### Searching crystals that contain selenium for a set formation energy

Which of 12 crystals that contain selenium had a formation energy of −0.196 eV/atom, within 0.020 eV/atom? We calculated one candidate after another with PBE+D3(BJ) in ABINIT.

The known mean atomic mass of all candidates is given below.

```
candidate    structure  mean atomic mass (u)
Sb4Te5Se          R-3m                 120.4
In8Te2Se3S3         Pm                  94.2
Bi5SbTe5Se        P3m1                 157.0
Sb2Te2Se          R-3m                 115.5
Ge2SeS3           P3m1                  53.4
Sb2TeSeS            Pm                  96.4
SiSe2        CdI2 type                  62.0
Ga2SeS           P-6m2                  62.6
SbAsTe2Se          R3m                 106.2
In4Se3S           P3m1                  91.0
InSe         rock salt                  96.9
GaSe          P6_3/mmc                  74.3
```

Earlier results for crystals that contain selenium showed that those with a higher mean atomic mass mostly had a higher formation energy, and this guided the choice.

The formation energy of Ge2SeS3, the first candidate, was −0.296 eV/atom. Too low: the next choice was Ga2SeS, whose mean atomic mass was higher at 62.6 u. The result was −0.637 eV/atom. For Ga2SeS, the value went the wrong way, which showed that the mean atomic mass was not the only factor. We carried on. To bring the value up, we picked Sb4Te5Se, with a higher mean atomic mass of 120.4 u, and obtained −0.159 eV/atom. Following a straight line through the last two points to a mean atomic mass of about 115.9 u, we chose Sb2Te2Se (115.5 u). The result was −0.192 eV/atom. This crystal was the one sought, which ended the search.